Finding a target minimum direct gap among crystals that contain bismuth

There are 11 crystals that contain bismuth to choose from, and the goal is a minimum direct gap of 2.628 eV within 0.090 eV. Candidates are calculated in turn with G0W0@PBE in VASP. Before these calculations, the structures had been relaxed with PBE. For each candidate the mean atomic mass is already available, as listed here.

\begin{tabular}{lrr}
\hline
candidate & structure & mean atomic mass (u) \\
\hline
RbBiO2 & R-3m & 81.61 \\
GaInBi2O6 & P-6m2 & 69.85 \\
NaBiSeS & R3m & 85.75 \\
Li2NbBiO6 & R3 & 41.18 \\
LaGa2BiO6 & R3 & 58.33 \\
BaLiBi & P-6m2 & 117.75 \\
Ba2TaBiO6 & C2/m & 76.06 \\
YBi2ClO4 & P4/mmm & 75.79 \\
LaScAlBiO6 & R3 & 51.58 \\
ScGa2BiO6 & R3 & 48.94 \\
VBi2AsO8 & I-4 & 55.98 \\
\hline
\end{tabular}

Earlier results for crystals that contain bismuth show that those with a higher mean atomic mass mostly have a smaller minimum direct gap. That guides the choice of the next candidate.

Starting with YBi2ClO4, the calculated minimum direct gap is 2.439 eV.

To bring the value up, the next candidate has a lower mean atomic mass: LaGa2BiO6 (58.33 u). The result is 4.496 eV.

The result is above the target, so I moved to a crystal with a higher mean atomic mass, namely GaInBi2O6 at 69.85 u. It gives 2.633 eV.

That is within the tolerance, so this crystal is the one being looked for.